**Finding the thickness of a film with (10-10) faces at which Ta2NbN3 (P-62m) attains a chosen mean nearest-neighbour distance**

The aim here is to find at which thickness of a film with (10-10) faces the mean nearest-neighbour distance of Ta2NbN3 (P-62m) comes to 2.0693 Å, within 0.0040 Å. I answer this with PET-OMat-S calculations in UPET. Calculations can be carried out only at the following settings: 4.5, 9, 13.5 and 18 Å.

The initial calculation at 9 Å resulted in 2.0486 Å. With the result below the target and no direction yet known, I tried 18 Å next, which gave 2.0798 Å.

The runs at 9 Å and 18 Å fall on either side of the target. I therefore tried 13.5 Å, in between, and found 2.0690 Å. This lies within the tolerance around the target of 2.0693 Å, so I ended the search after three runs.

All runs described above are collected below in the order in which they were made.

```
thickness (Å),mean nearest-neighbour distance (Å)
9,2.0486
18,2.0798
13.5,2.0690
```